This section follows a search through 11 crystals that contain oxygen for a density of 7.53 g/cm³, with a tolerance of 0.10 g/cm³, where each candidate was calculated in turn with SevenNet-0 in SevenNet.

For every candidate, the table below gives the mean atomic mass, which was known beforehand.

| candidate | mean atomic mass (u) |
|---|---|
| Zn2CuO3 (P3m1) | 40 |
| LaAuO2 (P6_3/mmc) | 92 |
| Ti3SnO8 (P-4) | 33 |
| HfGeSn2O8 (Cm) | 51 |
| Sr2ScBiO6 (P4/mmm) | 53 |
| CaTi2SnO6 (Fm-3m) | 35 |
| CoSnBi2O6 (R3) | 69 |
| HfTiSn2O6 (Pmm2) | 56 |
| ScZn4InO7 (P6_3/mmc) | 41 |
| CuAgO (half-Heusler) | 62 |
| SrHfTi2O6 (R32) | 46 |

The choice of candidates was guided by a trend seen earlier for crystals that contain oxygen: where the mean atomic mass is higher, the density is mostly higher as well.

1. For Zn2CuO3, the first candidate, the calculated density is 5.51 g/cm³.
2. Since the result lies below the target, the next candidate has a higher mean atomic mass. It is CuAgO, at 62 u, and it gives 7.55 g/cm³.

The value is close enough to 7.53 g/cm³ to identify this crystal as the one sought, after two runs.